The target is a volume per atom of 10.26 Å³, within 0.30 Å³. The candidates are 11 crystals of three elements. One candidate at a time is calculated with rev-vdW-DF2 in VASP.

The table gives the known mean atomic mass for every candidate.

| candidate | structure | mean atomic mass (u) |
|---|---|---|
| MoSbS3 | P3m1 | 63 |
| Zn2TeSe | R3m | 84 |
| Hf2TiTe6 | P-3m1 | 130 |
| ZrSiTe | P4/nmm | 82 |
| AlFe3C | Pm-3m | 41 |
| CoRuSn8 | I-4c2 | 111 |
| Zn2PBr | P3m1 | 60 |
| InCuSn | I4mm | 99 |
| GeSnTe2 | Pmn2_1 | 112 |
| Ge3Se4S2 | P-3m1 | 66 |
| WTeSe | P6_3mc | 130 |

For crystals of three elements, the mean atomic mass and the volume per atom tend to rise together. A higher mean atomic mass usually means a larger volume per atom. The search uses this pattern. Candidate one is InCuSn. The calculated value is 21.04 Å³. The value is too high. The search moves to a lower mean atomic mass. For AlFe3C, with 41 u, the result is 10.44 Å³. This is the crystal sought. The search stops after two runs.